# Locating the pressure at which ZrC (rock salt) reaches a target volume per atom

The aim is to find the pressure that brings the volume per atom of ZrC (rock salt) to 12.372 Å³, within 0.020 Å³. We answer this with PET-OMAD-S in UPET 0.3.1. The available settings are limited to 0, 1.5, 3 and 6 GPa.

We start at 1.5 GPa and obtain 12.637 Å³. We know that pressure lowers the volume per atom. As the present value is too high, the search continues with 3 GPa and obtains 12.553 Å³.

The last two runs define a straight line that meets the target at about 6.2 GPa. We therefore calculate at 6 GPa, the nearest option, which gives 12.385 Å³. This satisfies the tolerance, and the search concludes.